Consider InTe (single layer). Calculations with CHGNet 0.3.0 in the chgnet package are used to find the share of Te replaced by S at which its lattice parameter b equals 6.85 Å, to within 0.03 Å. We are restricted to the settings 0, 50, 75 and 100 %, and no other runs can be performed.

We begin at 50 % and obtain 7.09 Å. We are above the target and do not yet know the direction to move in, so we calculate at 100 % as well and get 6.84 Å. The result lies within the tolerance, and the search for 6.85 Å is complete after two runs.